At what biaxial strain in the (0001) plane does the mean nearest-neighbour distance of In2SeS (P-3m1) come to 2.593 Å, within 0.001 Å? Calculations with PBE+D3(BJ) in VASP answer this. The available settings are limited to -0.5, 0, +0.5 and +1 %.

Starting at 0 %, the result is 2.598 Å. Our current value is too high, and stretching a crystal usually moves its atoms apart. The search therefore moves to -0.5 %, which gives 2.593 Å. That is within the tolerance, so the search ends here.